From 9 crystals that contain strontium, a crystal with a Sommerfeld coefficient of 0.6 mJ/(K²·mol of atoms), within 0.1 mJ/(K²·mol of atoms), is to be found. Candidates are calculated singly with PBEsol+DMFT in w2dynamics. Relaxation of the crystal structures had been carried out with r2SCAN in advance. The DMFT results are for the paramagnetic state at 600 K.

From previous calculations, the maximum instantaneous d-shell moment is available for each candidate. These values are given below.

```
candidate,max. instantaneous moment of a d shell (μB)
Sr3Ru2O7 (I4/mmm),1.834
Sr2Cu3O5 (Cmmm),0.907
SrPd2O6 (P-31m),1.246
Sr2CuSO2 (Immm),0.498
SrNbO3 (R-3c),1.495
Sr2CuS3 (Immm),0.377
SrCuPbO3 (C2/c),0.702
BaSrCuO3 (Pmmm),0.903
BaSrCuO3 (Pmmn),0.901
```

In choosing among the candidates, use is made of the observation that, for crystals that contain strontium, a larger maximum instantaneous d-shell moment mostly goes with a larger Sommerfeld coefficient.

The first candidate is Sr3Ru2O7, with a Sommerfeld coefficient of 4.9 mJ/(K²·mol of atoms).

Since the value is too high, Sr2CuSO2 is calculated next for its smaller maximum instantaneous d-shell moment of 0.498 μB. The result is 0.3 mJ/(K²·mol of atoms).

The linear estimate based on the last two results is a maximum instantaneous d-shell moment of 0.585 μB. SrCuPbO3, with 0.702 μB, is the closest candidate left, and 0.2 mJ/(K²·mol of atoms) is obtained.

The result for SrCuPbO3 moved away from the target, against the rule of thumb, so the maximum instantaneous d-shell moment is not all that counts. The search is continued. Since the value is too low, BaSrCuO3 (Pmmn) is calculated next for its larger maximum instantaneous d-shell moment of 0.901 μB. The result is 0.5 mJ/(K²·mol of atoms).

With four runs made in total, this crystal is identified as the one sought.